We sought the strain along [001] under uniaxial stress at which the minimum direct gap of Sr2NbAlO6 (P4/mmm) reaches 1.45 eV to within 0.01 eV, using HLE17 calculations in VASP. Structural relaxation had been performed separately, using HSE06, before the properties were calculated. Runs are available at -2, -1, 0, +1 and +2 % and at no other settings.

The first calculation, at +1 %, gave 1.40 eV. The value is too low, and one point alone does not indicate the direction of the trend. A second run at -1 % gave 1.30 eV. The last two results, joined by a straight line, point to about +2.0 %. A calculation at the nearest available setting, +2 %, gave 1.45 eV. With this value inside the tolerance, the search was concluded.